Among 11 crystals of four elements, a crystal with an effective electron mass of 0.8 mₑ, to within 0.1 mₑ, was sought. Candidates were calculated one after another with PBEsol, using the unnamed code.

The table below gives the band gap of every candidate, as known from previous calculations.

| candidate | structure | band gap (eV) |
|---|---|---|
| ScVPb2O6 | Amm2 | 1.978 |
| LuTaSi2O8 | I-4m2 | 3.558 |
| AlInCu2O4 | C2/m | 0.919 |
| CsAgMoS4 | F-43m | 1.802 |
| GaIn5As2P4 | P1 | 0.324 |
| Hf2AlPt2Sb | I-42d | 1.014 |
| LiPTeO6 | Imma | 1.846 |
| LuGa4In3O12 | R3 | 1.872 |
| Sn4P4IBr3 | P1 | 0.352 |
| SrSc2ZrO6 | P4/mmm | 1.395 |
| ScInCu2O4 | P-3m1 | 0.733 |

Earlier work on crystals of four elements had shown a general tendency for a larger band gap to accompany a larger effective electron mass, and the search followed this tendency.

1. The search began with ScInCu2O4, which gave an effective electron mass of 0.5 mₑ.
2. As the value fell short of the target, the next candidate was SrSc2ZrO6, whose band gap was larger at 1.395 eV. The result was 0.8 mₑ.

The crystal was therefore the one sought, and the search concluded.